## Finding the biaxial strain in the (0001) plane at which GaInAsP (P3m1) reaches a target density

Which biaxial strain in the (0001) plane gives GaInAsP (P3m1) a density of 5.11 g/cm³? We accept results within 0.01 g/cm³. The calculations use tblite 0.8.0 with GFN1-xTB. The choice is limited to -2.4, -1.6, -0.8 and 0 %. A run at a setting in between is not possible.

At −0.8 %, the first run gives 5.00 g/cm³.

With the value too low, and knowing that stretching a crystal usually lowers its density, we choose −1.6 %. This run gives 5.06 g/cm³.

A straight line through the last two runs reaches the target at about −2.27 %. The nearest available setting is −2.4 %. It gives 5.11 g/cm³.

That is within the tolerance, so the search stops here.